**Selecting a crystal by mean nearest-neighbour distance from among crystals with the rock-salt structure**

This workflow searches 10 crystals with the rock-salt structure for a mean nearest-neighbour distance of 2.533 Å, accepting results within 0.040 Å. Each candidate is calculated in turn with r2SCAN in the unnamed plane-wave code. The table below gives the known mean atomic mass of every candidate.

```
candidate  mean atomic mass (u)
TiN                        30.9
SrS                        59.8
GaSb                       95.7
TaGe                      126.8
PbSe                      143.1
AlSb                       74.4
MgO                        20.2
InSb                      118.3
GaP                        50.3
SnP                        74.8
```

Earlier results for crystals with the rock-salt structure show that those with a higher mean atomic mass mostly have a larger mean nearest-neighbour distance, and this guides the choice of the next candidate. The first candidate is MgO, with a calculated mean nearest-neighbour distance of 2.102 Å. The result lies below the target. We therefore move to a higher mean atomic mass and try AlSb (74.4 u), which gives 2.864 Å. Linear estimate for the mean atomic mass at the target: about 50.9 u. Nearest remaining candidate: GaP, at 50.3 u, giving 2.559 Å. This is the crystal the search was looking for, so it ends here.